The search looks among 12 point defects in crystals that contain hafnium for one with a substitution energy of 6.2 eV ± 0.3 eV. Candidates are calculated one by one with SevenNet-0 in SevenNet.

Earlier calculations give the change in volume per atom of each candidate, listed below.

\begin{tabular}{lrrr}
\hline
candidate & crystal structure & defect & change in volume (\%) \\
\hline
Ba2ZrHfO6 & P4/mmm & P-doped, cell of 30 atoms & 4.6 \\
HfB2 & P6/mmm & Al-doped, cell of 54 atoms & 2.1 \\
HfTiC2 & P4/mmm & O-doped, cell of 32 atoms & -0.4 \\
HfO2 & Pca2\_1 & H-doped, cell of 24 atoms & 0.1 \\
Hf2TiSnO8 & P2 & As-doped, cell of 48 atoms & 2.2 \\
HfTa2Nb2C5 & R3m & N-doped, cell of 30 atoms & -0.2 \\
Hf3Si2 & P4/mbm & As-doped, cell of 30 atoms & 0.2 \\
HfTaMoSi6 & P2 & W-doped, cell of 36 atoms & -0.5 \\
HfTaC2 & P4/mmm & F-doped, cell of 32 atoms & 0.6 \\
HfVSi & P4/nmm & Al-doped, cell of 24 atoms & 1.1 \\
Zr2Hf2C3N & R-3m & Pb-doped, cell of 32 atoms & 2.2 \\
Sc3HfN4 & Pm-3m & C-doped, cell of 32 atoms & 0.9 \\
\hline
\end{tabular}

Among point defects in crystals that contain hafnium, a larger change in volume per atom has mostly gone with a higher substitution energy in earlier results, and the search uses this as a guide. The first candidate is N-doped HfTa2Nb2C5, with a substitution energy of -1.0 eV. Below target, so the search moves to As-doped Hf2TiSnO8, with a larger change in volume per atom (2.2 %), and obtains 6.4 eV. With this result the crystal in question is found, after two runs.